The aim here is to find the biaxial strain in the (100) plane for which GeBiSbTe4 (Cm) has a band gap of 0.349 eV, within 0.020 eV, using HSE06 calculations in VASP. The geometries were taken from a preceding relaxation with r2SCAN+rVV10. Runs are limited to -3.6, -2.4, -1.2 and 0 %, and no intermediate settings are available.

The first run, at 0 %, gives 0.532 eV.

A value that is too high at the outermost setting leaves only one direction for the search. The next run therefore used -2.4 %, and the value obtained was 0.357 eV.

With this, the target of 0.349 eV is met within the tolerance, and the search stops here.